Exercise: search 10 crystals that contain scandium for an elastic constant C33 of 262.2 GPa. The tolerance is 10.0 GPa. We calculate one candidate at a time with PBEsol in VASP 6.6.1. Earlier calculations provide one number per candidate, the volume per atom. The table shows them.

```
candidate   structure  volume per atom (Å³)
ScAlIn2O6      P4/mmm                11.449
Sc2Al3InN6      P-3m1                 9.979
Sc2C            P-3m1                17.590
ScH2F          P4/mmm                15.006
ScAlP2           P3m1                22.936
ScHf3B8        P6/mmm                 9.740
Sc2AgAsSe2      I-4m2                26.893
Sc2TiBiO6          R3                12.306
YScAs2         P4/mmm                21.950
ScNi2Ge2       I4/mmm                14.661
```

Earlier results for crystals that contain scandium show a trend. Those with a larger volume per atom mostly have a lower elastic constant C33. We use this to guide the choice. The first candidate is Sc2C. Its elastic constant C33 comes out as 136.1 GPa. Too low. Next comes Sc2TiBiO6, with a smaller volume per atom of 12.306 Å³. It yields 172.6 GPa. This is too low. So we choose a crystal with a smaller volume per atom: ScHf3B8, with 9.740 Å³. It gives 469.8 GPa. From the last two points, a straight line predicts a volume per atom of roughly 11.532 Å³. The nearest remaining crystal is ScAlIn2O6, with 11.449 Å³. It yields 261.7 GPa. This is within the tolerance. So this crystal is the one we were looking for.